## Which biaxial strain in the (11-20) plane gives TaSi2 (P6_422) the volume per atom we want

Goal: find the biaxial strain in the (11-20) plane at which the volume per atom of TaSi2 (P6_422) is 13.983 Å³, give or take 0.020 Å³. The calculations are done with PBEsol in VASP. The available settings are -2.25, -1.5, -0.75 and 0 %, and no others can be run.

The first run, at 0 %, gives 14.320 Å³. We know that stretching a crystal usually gives it more volume. With the current value too high, that points toward -1.5 %, which comes out at 13.991 Å³. That lands within the tolerance, so we are done after two runs.